Which of 11 films that contain lithium has an ionisation energy of 4.97 eV (tolerance 0.20 eV)? Candidates are evaluated sequentially with PBE in GPAW 26.7.0. Input structures were relaxed with PBEsol in a separate step. Previously calculated band gaps for all candidates are as follows.

```
candidate          crystal structure                     film  band gap (eV)
LiAgCl2(11-20)                  R-3m                    3.7 Å           3.97
Li2MnO2(0001)                  P-3m1                   15.7 Å           0.22
LiAg2BrCl2(11-20)               P3m1                    7.7 Å           2.21
LiInO2(001)                 I4_1/amd                    7.0 Å           1.00
LiTaO3(11-20)                    R3c                   10.3 Å           3.48
LiC(010)                        Immm                    4.8 Å           3.65
Li3N(10-10)                   P6/mmm                    9.4 Å           0.89
Li3Ag2I5(001)                      –  15 Å, Ag at the surface           1.03
Li2AgCl3(010)                   Immm                    5.2 Å           3.14
LiZnSnAs2(11-20)                   –   8 Å, Zn at the surface           0.22
LiSnSb(100)                   Cmc2_1                    6.4 Å           0.31
```

The selection is guided by earlier results for films that contain lithium: in these, band gap and ionisation energy mostly increase together.

1. The first candidate, LiZnSnAs2(11-20), gives an ionisation energy of 4.54 eV.
2. The value falls short of the target. LiSnSb(100), whose band gap is larger at 0.31 eV, is calculated next. It gives 3.77 eV.
3. Contrary to the rule, the result for LiSnSb(100) is further from the target. Band gap therefore does not fully control the result. Since the value lies below the target, Li3Ag2I5(001) is chosen for its larger band gap of 1.03 eV. Its result is 4.98 eV.

With this result, the crystal matching the target of 4.97 eV is found.